### Crystals of space group Pmn2_1: screening by mean nearest-neighbour distance

This record asks which of 9 crystals of space group Pmn2_1 has a mean nearest-neighbour distance of 2.02 Å, to within 0.03 Å. The mean nearest-neighbour distance is calculated for one candidate at a time with rev-vdW-DF2 in CP2K 2026.2.

The mean atomic mass of each candidate is already known and is listed below.

| candidate | mean atomic mass (u) |
|---|---|
| HgSnB2C | 71 |
| PtIrSi2 | 111 |
| RuSbAs | 99 |
| GeSnTe2 | 112 |
| Zn3WN4 | 55 |
| HgSe4S | 91 |
| Ga2AsBr | 74 |
| WSnTe4 | 135 |
| WSnSe4 | 103 |

Earlier work on crystals of space group Pmn2_1 suggests that their mean atomic masses and mean nearest-neighbour distances mostly rise together, a higher mean atomic mass going with a larger mean nearest-neighbour distance. That guided the selection here. Starting with HgSe4S, the calculated mean nearest-neighbour distance is 2.41 Å. Too high. Moving to a lower mean atomic mass, the search takes Zn3WN4, at 55 u, which returns 1.94 Å. With the result too low, the next choice is HgSnB2C, which has a higher mean atomic mass (71 u). The calculation gives 2.02 Å. The result lies within the tolerance, which makes this the crystal being looked for.